## Which strain along [001] under uniaxial stress gives LiV2O4 (P2_1/m) the right mean nearest-neighbour distance

We want to find the strain along [001] under uniaxial stress at which LiV2O4 (P2_1/m) has a mean nearest-neighbour distance of 1.933 Å, give or take 0.001 Å. To get there, we run PBE in Quantum ESPRESSO. We can only run it at -4.5, -3, -1.5 and 0 %, so those are the settings to pick from.

The first run, at −3 %, gives 1.917 Å. So far the result is too low. The physics helps here: stretching a crystal usually moves its atoms apart. Following that, we pick 0 %, which comes out at 1.933 Å. That lands inside the tolerance around the target of 1.933 Å, so we stop.